The question is at which biaxial strain in the (0001) plane the mean nearest-neighbour distance of Bi3Sb (R3m) reaches 3.0589 Å, within 0.0009 Å. It is answered by PBEsol calculations in VASP 6.6.1. Runs can be performed at the following settings only: 0, +0.5, +1 and +1.5 %.

The first run is made at 0 %, and 3.0406 Å is obtained. It is known that stretching a crystal usually moves its atoms apart. With the current value too low, the search was therefore moved to +1 %, which gave 3.0529 Å.

A straight line through the last two runs reaches the target at about +1.49 %. The nearest available setting, +1.5 %, gives 3.0591 Å. With this, the target of 3.0589 Å is met within the tolerance, and the search is ended.

For reference, all runs are collected below in the order in which they were made.

\begin{tabular}{lr}
\hline
strain (\%) & mean nearest-neighbour distance (Å) \\
\hline
0 & 3.0406 \\
1 & 3.0529 \\
1.5 & 3.0591 \\
\hline
\end{tabular}